A crystal with a wanted mean nearest-neighbour distance among crystals that contain zirconium

Among 11 crystals that contain zirconium, we search for one with a mean nearest-neighbour distance of 2.79 Å within 0.01 Å, calculating each candidate separately with PBE+D3(BJ) in VASP 6.6.1. Already available for each candidate is its mean atomic mass, as listed here.

| candidate | structure | mean atomic mass (u) |
|---|---|---|
| Zr2TiSe2S4 | P-3m1 | 57.39 |
| ZrTeSe | Pm | 99.27 |
| Zr2TeSeS2 | P3m1 | 75.52 |
| ZrTiTe4 | P2/m | 108.25 |
| Zr3SeS5 | P3m1 | 56.99 |
| ZrGe2SnS8 | Pmm2 | 50.97 |
| ZrWSe2S2 | P3m1 | 82.85 |
| ZrSiTe | P4/nmm | 82.30 |
| Zr3HfSe8 | P-3m1 | 90.33 |
| ZrSnTeSe3 | P2_1/m | 95.74 |
| ZrHf4Se8S2 | P-3m1 | 100.07 |

For crystals that contain zirconium, a higher mean atomic mass mostly goes with a larger mean nearest-neighbour distance, as earlier results show. We use this to choose.

A first calculation on ZrWSe2S2 returns 2.53 Å.

To bring the value up, the next candidate has a higher mean atomic mass: ZrTiTe4 (108.25 u). It returns 2.79 Å.

With this crystal the search ends after two runs.